Runs with r2SCAN in VASP were made to find the biaxial strain in its plane at which AlGa5Se6 (single layer) had a band gap of 2.207 eV, within 0.030 eV. The crystal structures had been relaxed with PBE before these calculations. Calculations could be carried out only at -1.5, -0.75, 0, +0.75 and +1.5 %.

A first calculation was made at 0 %. The result was 2.392 eV. The value was above the target. Since one run gave no direction, a second run followed at -0.75 %, giving 2.569 eV. A linear estimate from the last two runs put the target at about +0.78 %, so the next run was made at the nearest available setting, +0.75 %. It gave 2.224 eV. The tolerance was met at this point, and the search ended.